For ZrIr3 (Cu3Au type), we vary the biaxial strain in the (001) plane until the mean nearest-neighbour distance matches 2.7409 Å within 0.0020 Å. All runs use PBEsol in VASP 6.6.1. The available settings are limited to -1.5, 0, +1.5 and +3 %.

We start at 0 % and obtain 2.7827 Å. So far the result is too high. From physics, stretching a crystal usually moves its atoms apart. This points to -1.5 %, and the run gives 2.7409 Å. The result meets the target of 2.7409 Å within the tolerance, so the search stops after two runs.